# Biaxial strain in the (001) plane required for a target volume per atom in Ru3WO8 (P2/m)

This search finds the biaxial strain in the (001) plane for which Ru3WO8 (P2/m) reaches a volume per atom of 10.918 Å³, with a tolerance of 0.010 Å³. Runs use PET-MAD-S 1.6 in UPET. The answer must come from runs at 0, +1.5, +3 and +4.5 %, since these are the only settings that can be computed.

At 0 %, the result is 10.722 Å³.

Stretching a crystal usually gives it more volume. As the value is too low, +3 % is the next setting to try. It gives 10.851 Å³.

A linear estimate from the last two runs puts the target at about +4.6 %. The run at +4.5 %, the closest setting, gives 10.916 Å³.

This is close enough to 10.918 Å³. The search is complete.